### The longitudinal speed of sound of crystals of four elements and the choice of a candidate

One at a time, candidates from 11 crystals of four elements are calculated with SevenNet-0+D3(BJ) in SevenNet 0.13.0 until one shows a longitudinal speed of sound of 6.77 km/s, within 0.10 km/s.

For each candidate the volume per atom is already known from earlier work of this kind and appears in the table that follows.

```
candidate           volume per atom (Å³)
La2SiGeO7 (Cm)                     15.30
AlGa3In2N6 (P31m)                  12.62
Ba2TiPbO6 (P4/mmm)                 14.43
AlInCu2O4 (P2/m)                   11.94
GaIn4Sb3As2 (Cm)                   30.92
SrLi3AlTe4 (P-43m)                 30.27
K2GePbO4 (C2)                      17.60
AlInCdO4 (R3m)                     12.49
SrHf2PbO6 (Imm2)                   13.79
NaMgHI2 (P2/m)                     24.42
Ti2SiGeO8 (Imm2)                    9.59
```

Since earlier results for crystals of four elements mostly pair a larger volume per atom with a lower longitudinal speed of sound, the candidates are chosen accordingly. The calculation for the first candidate, GaIn4Sb3As2, yields 3.36 km/s. The result is too low. The next candidate therefore has a smaller volume per atom: K2GePbO4, at 17.60 Å³, which gives 3.31 km/s. With K2GePbO4, the value moved away from the target instead of toward it. Evidently the volume per atom is not the only factor, and the search goes on. Since the value is too low, Ti2SiGeO8 is chosen next for its smaller volume per atom of 9.59 Å³. It yields 9.14 km/s. The last two results, joined by a straight line, point to a volume per atom of about 12.85 Å³. The next candidate is AlGa3In2N6, whose volume per atom of 12.62 Å³ comes closest, and it gives 6.75 km/s. This meets the target: AlGa3In2N6 gives 6.75 km/s, close enough to 6.77 km/s.